Here we search among 10 crystals of space group R-3m for a crystal with a volume per atom of 17.188 Å³, give or take 0.300 Å³. Each candidate is calculated separately with PBEsol in the unnamed plane-wave code.

The table below gives the mean atomic mass of each candidate, a value we already know before the search begins.

```
candidate  mean atomic mass (u)
FeCoNi6                      58
Ba3As2O8                     53
CoNiGe4                      68
KGdTe2                      113
CoCuSi4                      39
Ba3Ta2O8                     69
AlGaAu2O4                    69
Zn2Cu3O5                     40
TiGe                         60
NbCuN2                       46
```

We can let earlier results guide the search. Among crystals of space group R-3m, those with a higher mean atomic mass have mostly also shown a larger volume per atom.

Our first choice is CoNiGe4. Its volume per atom turns out to be 14.784 Å³.

To bring the value up toward the target, we pick a crystal with a higher mean atomic mass, namely Ba3Ta2O8 with 69 u. It yields 17.061 Å³.

With this result we have found the crystal we were after, and no further calculations are needed. In total, the search for 17.188 Å³ took two runs.